# Adjusting the biaxial strain in the (0001) plane to obtain a given volume per atom in AlGaSeS (P3m1)

At which biaxial strain in the (0001) plane does the volume per atom of AlGaSeS (P3m1) come to 23.8 Å³, within 0.1 Å³? I answered this with calculations using MACE-MPA-0+D3(BJ) in MACE 0.3.16. Only -1.2, 0, +1.2 and +2.4 % can be used as settings.

At 0 %, the first calculation yields 23.3 Å³.

I found the value to be too low. As stretching a crystal usually gives it more volume, the next setting to try was +1.2 %, and it gave 23.5 Å³.

A straight line through the last two runs reaches the target at about +3.0 %. The nearest available setting is +2.4 %, which gives 23.8 Å³.

The value is within the tolerance, so the search was complete after three runs.